Sought: which of 14 crystals that contain gallium has a formation energy of −0.4557 eV/atom, within 0.0700 eV/atom. The formation energy is calculated with PBE in CP2K 2026.2, one candidate at a time.

Earlier calculations give the following values of mean nearest-neighbour distance for the candidates.

| candidate | mean nearest-neighbour distance (Å) |
|---|---|
| Al4GaIn2N7 (Imm2) | 1.949 |
| Al2Ga2InAs5 (R3m) | 2.509 |
| AlGa2InSe6 (R3) | 2.580 |
| NbGaC2 (P6_3mc) | 2.036 |
| AlGaSe3 (Cm) | 2.476 |
| Ga3InSb4 (P3m1) | 2.728 |
| YGaN2 (Cm) | 2.041 |
| Al4GaAs5 (R3m) | 2.485 |
| ScAlGa2O6 (P4/mmm) | 2.015 |
| GaSb2P3 (P-6m2) | 2.616 |
| CaLiGaAs2 (P3m1) | 2.605 |
| NbGaPb2O6 (Amm2) | 2.055 |
| Ga2Cd3O6 (R3m) | 2.101 |
| LiGaS2 (Pmmm) | 2.425 |

Among crystals that contain gallium, a larger mean nearest-neighbour distance has mostly gone with a higher formation energy in earlier results. The choice is guided by this.

For Al4GaIn2N7, taken first, the formation energy is −0.7956 eV/atom. Below target, so the next candidate has a larger mean nearest-neighbour distance: Ga2Cd3O6 at 2.101 Å, giving −1.2164 eV/atom. The result for Ga2Cd3O6 moved away from the target, against the rule of thumb. So the mean nearest-neighbour distance is not all that counts. The search continues. To bring the result up, AlGaSe3 is calculated next, with a larger mean nearest-neighbour distance of 2.476 Å. It gives −0.6217 eV/atom. A linear estimate from the last two results places the target near a mean nearest-neighbour distance of 2.581 Å. The closest remaining candidate, AlGa2InSe6 at 2.580 Å, gives −0.5105 eV/atom. This crystal matches the target, so the search is stopped. Total: four runs.